At which biaxial strain in the (100) plane does the effective electron mass of CaBr2 (Pnnm) reach 0.785 mₑ, within 0.002 mₑ? I answer this with PBEsol calculations in VASP 6.6.1. Runs are possible at -2.4, -1.2, 0, +1.2 and +2.4 %, and at no settings outside this list.

I start at 0 %, which gives 0.778 mₑ. This is too low. To learn which way to move, I run a second point at -2.4 %, which gives 0.786 mₑ. The value is within the tolerance, which completes the search in two runs. An interpolation between the runs puts the exact value of 0.785 mₑ at about -2.10 %.